### Finding a crystal with a given bulk modulus among crystals of space group P4/mmm that contain antimony

Which of 10 crystals of space group P4/mmm that contain antimony has a bulk modulus of 205.0 GPa, within 6.0 GPa? To answer this, the bulk modulus of one candidate after another is calculated with PET-OMat-S in UPET.

Earlier calculations provide the formation energy for every candidate. These values are collected in the following table.

<table>
<tr><th>candidate</th><th>formation energy (eV/atom)</th></tr>
<tr><td>Li2InSb</td><td>-0.33</td></tr>
<tr><td>NaSbTe2</td><td>-0.36</td></tr>
<tr><td>FePd6Sb</td><td>-0.24</td></tr>
<tr><td>FeRu6Sb</td><td>0.20</td></tr>
<tr><td>Ca6SbPN2</td><td>-1.08</td></tr>
<tr><td>BaPd2Sb2</td><td>-0.69</td></tr>
<tr><td>InNi2Sb</td><td>0.04</td></tr>
<tr><td>FeNi6Sb</td><td>-0.09</td></tr>
<tr><td>Mg6SbPN2</td><td>-0.68</td></tr>
<tr><td>Li3Sb</td><td>-0.46</td></tr>
</table>

In earlier results for crystals of space group P4/mmm that contain antimony, candidates with a higher formation energy have mostly had a higher bulk modulus. This is used here to narrow the choice. For Li2InSb, the first candidate, the result is 36.5 GPa. The result lies below the target, so the next choice is FeRu6Sb, with a higher formation energy of 0.20 eV/atom. This gives 208.4 GPa. That value is close enough to the target of 205.0 GPa, so this crystal is the one sought.